### Searching among crystals of four elements for a crystal with a chosen maximum zone-centre phonon frequency without LO shift

This search looks among 11 crystals of four elements for a maximum zone-centre phonon frequency without LO shift of 235 cm⁻¹ within 20 cm⁻¹. Each candidate is calculated in turn with PET-MAD-S 1.6 in UPET 0.3.1.

Earlier calculations already provide bulk modulus for all candidates, summarised in this table.

```
candidate    structure  bulk modulus (GPa)
Ta4AlTe4Se4      F-43m                54.7
Ge2Sn2Te3Se         Cm                26.1
MgTiCu2Te4         I-4                50.2
Al3B2Sb3As2        R3m                68.5
TaNb5AsP5           Cm               166.4
Zn2CdTe2Se        P3m1                45.3
Tl2BiSbTe4        C2/m                27.9
CaCdAsI           Pmm2                23.2
TaNbMoP3          Amm2               175.7
AlIn3Sb3As         R3m                47.9
CaScGaN2           R3m               109.8
```

The choice of candidates draws on earlier results for crystals of four elements, in which those with a higher bulk modulus mostly show a higher maximum zone-centre phonon frequency without LO shift.

Starting with TaNb5AsP5, the calculation gives 385 cm⁻¹. Too high. Next is CaScGaN2, whose bulk modulus of 109.8 GPa is lower, with a result of 605 cm⁻¹. This moved away from the target. Clearly bulk modulus is not the only factor, as CaScGaN2 shows, and the search continues. Since the result is above the target, CaCdAsI is chosen next for its lower bulk modulus of 23.2 GPa. Its result is 247 cm⁻¹. At 247 cm⁻¹, CaCdAsI lies within the tolerance, so the search ends after three runs.